Question: at which biaxial strain in the (010) plane does the volume per atom of ZrTiPb2O6 (Pmm2) reach 14.42 Å³, within 0.01 Å³? I answer it with PBE calculations in GPAW. I can only run the calculations at 0, +0.5, +1 and +1.5 %.

At 0 % the first run gives 14.32 Å³. The last result is too low, and stretching a crystal usually gives it more volume. I therefore chose +1 % as the next setting. Result: 14.51 Å³.

Taking the last two points as a straight line puts the target at roughly +0.53 %, so I go to +0.5 %, the nearest setting. It gives 14.42 Å³. Close enough to 14.42 Å³. I stop the search after three runs.